# Crystals of three elements and their densities of states near the Fermi level: finding the one we needed

The search ran over 10 crystals of three elements, looking for a density of states near the Fermi level of 0.424 states/eV per atom within 0.020 states/eV per atom. Candidates were calculated one after another with HSE12s in the unnamed plane-wave code. What we knew going in was the mean atomic mass of each candidate, shown below.

| candidate | structure | mean atomic mass (u) |
|---|---|---|
| SrPtAs | P6_3/mmc | 119.2 |
| VRuGe | P-6m2 | 74.9 |
| Al3NiCu2 | P4/mmm | 44.5 |
| BaZnSi | P6_3/mmc | 76.9 |
| SrRhAs | P6_3/mmc | 88.5 |
| NbMo2Si6 | C222 | 50.4 |
| Al2NiCu | Heusler | 44.1 |
| VMo3N4 | P-3m1 | 49.4 |
| BaGa3Pt | I4mm | 108.3 |
| LaGa3Pt | I4mm | 108.6 |

Earlier work on crystals of three elements had shown that a higher mean atomic mass mostly meant a higher density of states near the Fermi level, so we chose accordingly.

We picked Al2NiCu to start with, and it came out at 0.173 states/eV per atom. Since the result was below the target, we moved to a higher mean atomic mass and took BaZnSi (76.9 u), which gave 0.145 states/eV per atom. The result for BaZnSi moved away from the target, against the rule of thumb, so mean atomic mass was not all that mattered. We went on with the search. To bring the value up, the next pick had a higher mean atomic mass. It was SrPtAs, whose mean atomic mass was 119.2 u, and the result was 0.561 states/eV per atom. A straight line through the last two results put the target at a mean atomic mass of about 105.3 u. Of the crystals left, BaGa3Pt came nearest, with 108.3 u, and it gave 0.415 states/eV per atom. So this crystal was the one, and the search ended.